Finding a crystal with a target maximum zone-centre phonon frequency without LO shift among crystals that contain bismuth

The question is which of 10 crystals that contain bismuth has a maximum zone-centre phonon frequency without LO shift of 699 cm⁻¹, within 20 cm⁻¹. The maximum zone-centre phonon frequency without LO shift was calculated for one candidate at a time, with PET-OMat-S in UPET.

Earlier calculations provide the mean nearest-neighbour distance for every candidate, as shown in the following table.

```
candidate         mean nearest-neighbour distance (Å)
MnFeBi2O6 (R3)                                 2.0786
Y2Pt2BiSb (R3m)                                2.8602
AlBiO3 (R3c)                                   1.9850
Ga4InBi5 (R3m)                                 2.8148
TiFeBi2O6 (R-3)                                2.0908
Na3BiO4 (Cmmm)                                 2.2533
In3BBiAs3 (Amm2)                               2.5104
GeBi2Te4 (I-4m2)                               3.0533
MnFe2BiO6 (R3)                                 2.0319
Sr3BiP (P-6m2)                                 3.0696
```

For crystals that contain bismuth, previous results indicate that the mean nearest-neighbour distance and the maximum zone-centre phonon frequency without LO shift tend to move in opposite directions: where the mean nearest-neighbour distance is larger, the maximum zone-centre phonon frequency without LO shift is mostly lower. This informs the order of candidates.

1. The first candidate is Y2Pt2BiSb, with a calculated maximum zone-centre phonon frequency without LO shift of 190 cm⁻¹.
2. That is too low, so the next candidate should have a smaller mean nearest-neighbour distance: MnFe2BiO6, at 2.0319 Å. It gave 591 cm⁻¹.
3. Since the result is below the target, I chose a crystal with a smaller mean nearest-neighbour distance, namely AlBiO3 (1.9850 Å), which gave 697 cm⁻¹.

With this result, the crystal sought has been found, after three runs.